For SnSe2 (CdI2 type), the pressure giving a lattice parameter c of 5.2998 Å within 0.0300 Å is located with PET-OMat-S+D3(BJ) calculations in UPET. The accessible settings are limited to 0, 2, 4, 6 and 8 GPa.

Starting at 0 GPa, the result is 6.0240 Å. The value so far is too high. Since pressure usually shortens the lattice parameters, the next setting is 4 GPa, which gives 5.4827 Å.

A straight line through the last two runs reaches the target at about 5.4 GPa. The nearest available setting, 6 GPa, gives 5.3727 Å. From a straight line through the last two results, the target lies at about 7.3 GPa. We run at 8 GPa, the nearest setting available, and obtain 5.3006 Å. This is within tolerance of the target, and the search ends.